## Search for a target band gap among crystals of two elements

To find which of 10 crystals of two elements had a band gap of 10.68 eV (tolerance 0.30 eV), I calculated the band gap candidate by candidate using VASP 6.6.1 with B3LYP. The geometries came from an earlier relaxation with r2SCAN+D3(BJ).

The table below gives the known mean atomic mass of each candidate.

```
candidate,structure,mean atomic mass (u)
RuS2,Pa-3,55
RuS2,Pnnm,55
SiF4,C2/c,21
CI4,C2/c,104
CBr4,C2/c,66
GeF4,C2/c,30
Te2C,Pa-3,89
CCl4,C2/c,31
CF4,C2/c,18
SnF4,C2/c,39
```

I relied on a trend seen in earlier results for crystals of two elements: a higher mean atomic mass mostly came with a smaller band gap. First I calculated RuS2 (Pnnm). Its band gap was 2.18 eV. Since the value was too low, I went for CF4, with a lower mean atomic mass of 18 u. It came out at 12.04 eV. From a linear estimate based on the last two results, the target corresponded to a mean atomic mass of roughly 23 u. The closest remaining candidate was SiF4, at 21 u, which gave 10.48 eV. The result was within the tolerance, so the search among the crystals ended here after three runs.